This section asks one question. What strain along [1-100] under uniaxial stress gives Al10WMo (P312) a uniaxial stress of 1.90 GPa, within 0.20 GPa? Runs with PET-MAD-S 1.6 in UPET settle it. The available settings are -1, -0.5, +0.5 and +1 %. No others can be used.

The first run, at +0.5 %, gives 0.93 GPa. A value that is too low calls for a change of setting. Since more stretching needs more tensile stress, the change went toward +1 %. This gave 1.82 GPa. The value falls within the tolerance. The search took two runs in all.